The aim was to find the pressure at which the density of TaWMo2Si8 (Cmm2) reached 7.88 g/cm³, within 0.01 g/cm³. Calculations with SevenNet-l3i5 in SevenNet were used. Runs were possible only at 0, 1.5, 3 and 6 GPa.

Run 1 was made at 0 GPa and gave 7.77 g/cm³.

The last value came out too low. As pressure raises the density, the appropriate side was clear, and 3 GPa produced 7.88 g/cm³. This was close enough to 7.88 g/cm³ to end the search. In total it took two runs.